## The refractive index across crystals that contain fluorine and the search for a chosen value

This section seeks, among 10 crystals that contain fluorine, a crystal whose refractive index equals 1.70 to within 0.02, with each candidate calculated in turn using LDA as implemented in Quantum ESPRESSO. The table below gives the band gap of the candidates, taken from earlier calculations.

```
candidate,structure,band gap (eV)
CaClF,P4/nmm,5.33
CaHF,half-Heusler,4.41
BaAgTeF,P4/nmm,1.56
SrHF,half-Heusler,4.24
CaF2,fluorite,7.36
Ba3CdF8,Pm-3m,4.48
K2SiF6,Fm-3m,7.85
H4NF,P6_3mc,6.02
CaClF,half-Heusler,6.04
BaCaCl2F2,P4mm,4.72
```

For crystals that contain fluorine, earlier results indicate that a larger band gap mostly comes with a lower refractive index. This relation is used to direct the search.

The first crystal calculated is H4NF, which gives 1.36. With the value too low, the next choice is SrHF, which has a smaller band gap of 4.24 eV and gives 1.70. With this result, the crystal in question is identified as the one that was sought, after two runs in total.